Objective: find the strain along [1-100] under uniaxial stress at which the volume per atom of TaNbMo3 (R3m) reaches 16.76 Å³ within 0.01 Å³. Each run is a PBE calculation in SIESTA. Runs are available only at the following settings: 0, +1.2, +2.4 and +3.6 %.

The first run is made at +3.6 % and gives 16.89 Å³. The current result is too high. It is known that stretching a crystal usually gives it more volume. Accordingly, +2.4 % is chosen next. Result: 16.83 Å³. The last two results, joined by a straight line, put the target near +1.0 %. The run is made at +1.2 %, the closest available setting, and gives 16.76 Å³. The tolerance is met. No further runs are made.

Summary of all runs, in the order carried out:

```
strain (%),volume per atom (Å³)
3.6,16.89
2.4,16.83
1.2,16.76
```